We seek the thickness of a film with (11-20) faces at which MgGeN2 (P3m1) has a band gap of 1.067 eV, to within 0.030 eV. The answer comes from r2SCAN calculations run in the unnamed code. Runs can be carried out at 6.4, 9.6, 12.8 and 16 Å, and at no other setting.

A first run at 6.4 Å gives 1.460 eV. The opening run, at an outermost setting, returned a value above the target. All remaining candidates lie on one side of it. The search continues with 12.8 Å, which gives 1.056 eV. This meets the target of 1.067 eV within the tolerance. Two runs were needed in total.